The question is at which pressure the density of Sb (Pm-3m) reaches 7.10 g/cm³, within 0.01 g/cm³. We answer it with PBEsol calculations in SIESTA 5.4.2. For this question, the choice is limited to 0, 0.5, 1, 1.5 and 2 GPa, since those are the only settings at which runs are possible.

A first calculation at 0 GPa returns 6.88 g/cm³. At this point the result is too low. It is known that pressure raises the density. Following that, the next run uses 0.5 GPa, and the value there is 6.93 g/cm³. A straight line through the last two runs reaches the target at about 2.20 GPa. The nearest available setting is 2 GPa, which gives 7.10 g/cm³. This is acceptably close to the target of 7.10 g/cm³, so the search is complete.